The goal is a mean nearest-neighbour distance of 3.2824 Å for In (I4/mmm), give or take 0.0020 Å. The question is what pressure gets there. We use WC calculations in SIESTA to find out. Runs were possible at a fixed set of settings only. These were 0, 0.5, 1 and 2 GPa.

We start at 0 GPa. The result is 3.3009 Å. The search tries 0.5 GPa next and gets 3.2896 Å. The reason for this choice is simple. The value was too high, and pressure usually brings the atoms closer together. Draw a straight line through the last two points. It reaches the target near 0.82 GPa. At 1 GPa, the nearest option, the result is 3.2784 Å. So the search stops here. The results for 0.5 GPa and 1 GPa, which are neighbours, enclose 3.2824 Å. Still, neither is within the tolerance. The closer result belongs to 1 GPa: 3.2784 Å. A straight line between the two would meet the target at about 0.82 GPa.